BaSnO3 (cubic perovskite) and its uniaxial stress: a scan of strain along [111] under uniaxial stress

At which strain along [111] under uniaxial stress does the uniaxial stress of BaSnO3 (cubic perovskite) come to -1.37 GPa, within 0.10 GPa? Calculations with CHGNet 0.3.0, run in the chgnet package, are used to find out. The settings open to calculation are limited to -1, -0.5, +0.5 and +1 %.

At +0.5 %, the first calculation gives 0.63 GPa.

At this stage the result is too high. It is known that more stretching needs more tensile stress, so the search moved to -1 %, which gave -1.37 GPa. That is close enough to the target of -1.37 GPa, and the search stops after two runs.